Which of 12 crystals that contain gallium has a Fermi velocity of 8.5 ×10⁵ m/s, within 0.3 ×10⁵ m/s? We calculate the Fermi velocity for one candidate at a time, with optB88-vdW in VASP.

For all candidates the mean atomic mass is known in advance. Here it is:

```
candidate,mean atomic mass (u)
ZnGa2Pt (P-3m1),100.0
AlGaRu2 (Heusler),74.7
ScGaAs2 (R-3m),66.1
Ga2Pt (antifluorite),111.5
Ga2Au (antifluorite),112.1
ScGaP2 (R-3m),44.2
LuGa3 (Cu3Au type),96.0
AlGaCo2 (Heusler),53.6
ScGaSb2 (R-3m),89.5
MnGaFeCo (F-43m),59.9
Ga2TeS (P4/mmm),74.8
Ga2SbN (P3m1),68.8
```

The choice follows a trend from earlier results for crystals that contain gallium: a higher mean atomic mass mostly comes with a higher Fermi velocity.

First we calculate AlGaRu2. We get 4.9 ×10⁵ m/s.

The value falls short. We choose ZnGa2Pt, whose mean atomic mass of 100.0 u is higher. The calculation yields 8.3 ×10⁵ m/s.

So this crystal is the one we want. The search ends.